Share of Te replaced by S and the lattice parameter a of SnPb4Te5 (C2/m)

We seek the share of Te replaced by S at which SnPb4Te5 (C2/m) has a lattice parameter a of 14.158 Å, within 0.060 Å. The answer comes from PBEsol calculations in VASP. We can compute results at 0, 20, 60, 80 and 100 %, and at no other setting.

At 20 %, the first run yields 14.772 Å. This is too high. One run does not show which way to go. So a second run is made at 0 %. It gives 15.042 Å.

By a linear estimate from the last two runs, the target lies near 65 %. The closest setting is 60 %. Its result is 14.181 Å. This meets the target of 14.158 Å within the tolerance. The search ends after three runs.